The task is to determine the thickness of a film with (11-20) faces at which the band gap of CsGeBr3 (R3m) reaches 2.91 eV, within 0.04 eV. This is addressed by calculations with PBE in GPAW. Calculations are available only at the following settings: 4, 8, 12 and 16 Å.

The search begins at 8 Å, which gives 2.58 eV. With the value too low and only one run available, the correct direction is unknown. A run at 12 Å gives 2.24 eV.

The last step went in the wrong direction, so the next run is made at 4 Å, on the other side. It gives 2.94 eV. The result agrees with the target of 2.91 eV within the tolerance, so no further runs are needed.